**Finding the biaxial strain in the (0001) plane that gives Sc5PtSb3 (P6_3/mcm) a wanted mean nearest-neighbour distance**

For Sc5PtSb3 (P6_3/mcm), we look for the biaxial strain in the (0001) plane that brings the mean nearest-neighbour distance to 2.872 Å, within 0.002 Å. Each setting is calculated with PBE, using VASP. Only the following settings can be run: -1.5, 0, +1.5 and +3 %.

We start at +1.5 % and obtain 2.894 Å.

The value so far is too high. Since stretching a crystal usually moves its atoms apart, the next setting should lie on the side that corrects this, so the next run uses -1.5 %. It gives 2.871 Å.

Since this lies within the tolerance, the setting is accepted and the search ends.